Selecting from crystals of space group Pmmm on the basis of maximum atomic spin moment

Among 12 crystals of space group Pmmm, we seek one with a maximum atomic spin moment of 1.422 μB to within 0.100 μB, calculating the maximum atomic spin moment with r2SCAN in VASP 6.6.1 for one candidate at a time.

The volume per atom of each candidate, known from earlier calculations, is listed below.

| candidate | volume per atom (Å³) |
|---|---|
| Ti2TaNbO8 | 11.22 |
| Fe2NiPt | 12.63 |
| HfTi2TaO8 | 11.39 |
| FeCoPdPt | 13.55 |
| Ti2NbVO8 | 10.72 |
| CoPdPtRu | 14.21 |
| Hf2TiWO8 | 11.78 |
| TaVO4 | 11.12 |
| Ti2TaVO8 | 10.77 |
| Ti2TaRuO8 | 10.91 |
| Nb3VO8 | 11.52 |
| HfTi2MoO8 | 11.24 |

Earlier results for crystals of space group Pmmm indicate that those with a larger volume per atom mostly also have a larger maximum atomic spin moment, and this trend guides the choice of candidates.

We begin with CoPdPtRu, for which the maximum atomic spin moment is 2.233 μB.

With the value too high, a smaller volume per atom is sought, and FeCoPdPt (13.55 Å³) is selected. It returns 3.334 μB.

FeCoPdPt does not follow the expected trend, as its result lies further from the target. Evidently the volume per atom is not decisive on its own, and further candidates are calculated. With the value too high, a smaller volume per atom is sought, and TaVO4 (11.12 Å³) is selected. It returns 1.814 μB.

Since the result lies above the target, the next candidate should have a smaller volume per atom. The choice is Ti2NbVO8 (10.72 Å³), giving 1.476 μB.

This crystal therefore meets the criterion of 1.422 μB, and the search concludes after four runs.